Here we have 13 crystals of 5 elements, and we want the one whose elastic constant C12 is 164 GPa, give or take 5 GPa. The elastic constant C12 of each candidate gets calculated with PBEsol in VASP, one after the other. The table below lists the formation energy of each candidate, known from earlier calculations.

| candidate | structure | formation energy (eV/atom) |
|---|---|---|
| CdCuAgSiS4 | I-4 | -0.501 |
| LiCdAgSiSe4 | I-4 | -0.559 |
| ZnBeGeSnP4 | I-4 | -0.199 |
| ZrHfSiGeO8 | I-4m2 | -2.958 |
| Rb2KTaNb2O9 | P3m1 | -2.634 |
| LiTaNbAgO6 | R3 | -2.343 |
| BaMgAg2P2O8 | P-3m1 | -2.174 |
| NaTiSnBiO6 | R3 | -2.070 |
| ZrHfTiGeO8 | I-4 | -3.056 |
| K2BaMgP2O8 | P-3m1 | -2.681 |
| BaNaNbSnO6 | F-43m | -2.473 |
| LuScAlInO6 | R3 | -2.943 |
| Rb4KNaAu2O2 | P4/mmm | -0.670 |

Because earlier results for crystals of 5 elements show a higher formation energy mostly paired with a lower elastic constant C12, the formation energy guides which candidate to try.

Our first calculation is for ZnBeGeSnP4, which comes to 57 GPa. The result lies below the target. The next candidate therefore has a lower formation energy, namely BaNaNbSnO6 at -2.473 eV/atom, and gives 89 GPa. This undershoots. The search turns to ZrHfTiGeO8, whose formation energy is lower at -3.056 eV/atom. The result is 186 GPa. A linear estimate from the last two results suggests a formation energy of roughly -2.924 eV/atom. The nearest remaining candidate is LuScAlInO6, with -2.943 eV/atom, and it gives 163 GPa. That matches 164 GPa, so the search ends here after four runs.